### How I picked one of the crystals of space group P4/mmm for its density

I searched 9 crystals of space group P4/mmm for a density of 12.423 g/cm³, with a tolerance of 0.400 g/cm³, calculating one candidate at a time with PBE in VASP.

The mean atomic mass is already known for every candidate, as listed below.

| candidate | mean atomic mass (u) |
|---|---|
| CsRbSn2I6 | 121.7 |
| HfWC2 | 96.6 |
| Hf2SnPb3O9 | 82.8 |
| Ba2ZrTaO6 | 64.3 |
| LiPdPt6 | 160.5 |
| KLaRu2Se6 | 85.4 |
| InAu | 155.9 |
| La2MgCdAg4 | 105.8 |
| K2NaScF6 | 26.0 |

In earlier results for crystals of space group P4/mmm, the ones with a higher mean atomic mass mostly had a higher density, which is what I used here.

1. For CsRbSn2I6, my first candidate, the density is 4.056 g/cm³.
2. To bring the value up, LiPdPt6 is chosen for its higher mean atomic mass (160.5 u). Result: 17.745 g/cm³.
3. The straight line through the last two points hits the target around a mean atomic mass of 145.4 u. InAu is closest among the rest, with 155.9 u, and gives 12.149 g/cm³.

So this crystal is the answer, after three runs.